### A screen of films that contain tungsten for a given surface energy

The task is to find a crystal with a surface energy of 1.871 J/m², within 0.060 J/m². There are 11 films that contain tungsten to choose from. We calculate them one by one with PBE in VASP.

The mean nearest-neighbour distance of every candidate is known from earlier calculations. Here they are.

| candidate | crystal structure | film | mean nearest-neighbour distance (Å) |
|---|---|---|---|
| VWCN(11-20) | R3m | 7.6 Å | 1.95 |
| NbWO4(100) | Cmmm | 14.1 Å | 1.98 |
| WMoC(001) | P2_1/c | 12.2 Å | 2.09 |
| WSiGe(010) | Cmcm | 16.1 Å | 2.62 |
| TaWMo(100) | Fmm2 | 8.0 Å | 2.63 |
| NbW2Mo2(100) | C2/m | 13.1 Å | 2.67 |
| NbW2Mo3(010) | Cmm2 | 4.5 Å | 2.57 |
| RuWO4(100) | Cmmm | 3.4 Å | 1.94 |
| NbW(010) | Cmmm | 15.9 Å | 2.76 |
| TaWSi4(100) | Cmmm | 9.2 Å | 2.59 |
| TaNbW3(110) | I4mm | 6.8 Å | 2.72 |

For films that contain tungsten, earlier results link mean nearest-neighbour distance and surface energy. Where the mean nearest-neighbour distance is larger, the surface energy is mostly higher too. This helps us pick candidates.

1. We start with TaNbW3(110). The result is 3.006 J/m².
2. The result is too high. A crystal with a smaller mean nearest-neighbour distance should help. We choose WMoC(001), at 2.09 Å, and get 3.072 J/m².
3. The result for WMoC(001) moved away from the target, against the rule of thumb. So the mean nearest-neighbour distance is not all that counts. We continue the search. To bring the result down, a candidate with a smaller mean nearest-neighbour distance is needed. The next calculation is for RuWO4(100), with a mean nearest-neighbour distance of 1.94 Å, and gives 1.905 J/m².

It is within the tolerance, so the search ends with this crystal.